# On the biaxial strain in the (100) plane required for a given volume per atom of Zn3Se2S (Cmc2_1)

This problem asks for the biaxial strain in the (100) plane that brings the volume per atom of Zn3Se2S (Cmc2_1) to 21.85 Å³, within 0.05 Å³. Each run is a MACE-MPA-0 calculation in MACE 0.3.16. The settings for which runs can be made are limited to -4.5, -3, -1.5 and 0 %. Values between or beyond these cannot be calculated.

A first run is made at 0 %. It gives 22.60 Å³. It is known that stretching a crystal usually gives it more volume. As the value so far is too high, the next setting lies on the side this indicates, and the run at -1.5 % gives 22.22 Å³.

Taking the last two runs and assuming a straight line, the target is expected near -3.0 %. The nearest possible setting is -3 %, and it gives 21.87 Å³. This result is acceptable within the tolerance, which ends the search.